# Matching a wanted band gap among crystals that contain magnesium

Goal: find which of 12 crystals that contain magnesium has a band gap of 2.9 eV, within 0.1 eV. Candidates are calculated one at a time with PBE+D3 in GPAW. Relaxation of the structures was done earlier, with PBEsol. The mean atomic mass of each candidate is already known:

<table>
<tr><th>candidate</th><th>structure</th><th>mean atomic mass (u)</th></tr>
<tr><td>MgZn2Al2Si3N8</td><td>Pm</td><td>25.3</td></tr>
<tr><td>Mg2ZnHgSe4</td><td>Cm</td><td>78.8</td></tr>
<tr><td>Mg2ZnHgO4</td><td>P4mm</td><td>47.3</td></tr>
<tr><td>MgCd2Te3</td><td>Immm</td><td>105.3</td></tr>
<tr><td>MgZnGa4O8</td><td>F-43m</td><td>35.5</td></tr>
<tr><td>Mg3CdS4</td><td>P3m1</td><td>39.2</td></tr>
<tr><td>MgZnGeSnO6</td><td>R3</td><td>37.7</td></tr>
<tr><td>Mg2CdBi2</td><td>P-3m1</td><td>115.8</td></tr>
<tr><td>CaMg2Bi2</td><td>P-3m1</td><td>101.3</td></tr>
<tr><td>MgZnCd2F8</td><td>Immm</td><td>38.9</td></tr>
<tr><td>MgZn5O6</td><td>R3</td><td>37.3</td></tr>
<tr><td>MgAu</td><td>CsCl type</td><td>110.6</td></tr>
</table>

In earlier results for crystals that contain magnesium, the band gap is mostly smaller where the mean atomic mass is higher. This is used to pick candidates. Run 1, CaMg2Bi2: 0.5 eV. Below target. The next candidate, MgZnGa4O8, has a lower mean atomic mass of 35.5 u and gives 2.9 eV. With the target, 2.9 eV, met, this is the crystal sought. The search ends after two runs.